For Co2C (Pnnm), we search for the biaxial strain in the (001) plane that gives a density of 8.010 g/cm³ within 0.010 g/cm³. The calculations use PET-OMAD-S in UPET. The available settings are 0, +1.2, +2.4 and +3.6 %, and no others.

The first run, at 0 %, gives 8.203 g/cm³. So far the result is too high, and stretching a crystal usually lowers its density. The search therefore continues with +1.2 % and obtains 8.099 g/cm³. The last two runs, joined by a straight line, point to about +2.2 %. At +2.4 %, the nearest available setting, the result is 8.009 g/cm³. The value falls within the tolerance, and the search concludes here.